Target: a minimum optical phonon frequency of 115.5 cm⁻¹ within 2.0 cm⁻¹, among 8 crystals of space group P4mm that contain arsenic. Each candidate was calculated individually with PBE using GPAW. The table below lists the mean nearest-neighbour distance of each candidate as known from earlier calculations.

```
candidate,mean nearest-neighbour distance (Å)
BaPd2AsP,2.66
BaCd2AsP,2.79
K2Ca2BiAs,3.20
BaCa2AsP,2.88
CsY2AsC,2.74
LiZnFe2As2,2.43
K2Ca2AsP,3.04
BaMg2AsP,2.70
```

Among crystals of space group P4mm that contain arsenic, a larger mean nearest-neighbour distance has mostly gone with a lower minimum optical phonon frequency in earlier results, and the selection was made accordingly. The first candidate is BaCa2AsP, with a minimum optical phonon frequency of 33.9 cm⁻¹. This is below the target, so a crystal with a smaller mean nearest-neighbour distance was chosen next: LiZnFe2As2, whose mean nearest-neighbour distance is 2.43 Å. It gives 116.2 cm⁻¹. This crystal is the one sought, and the search ends after two runs.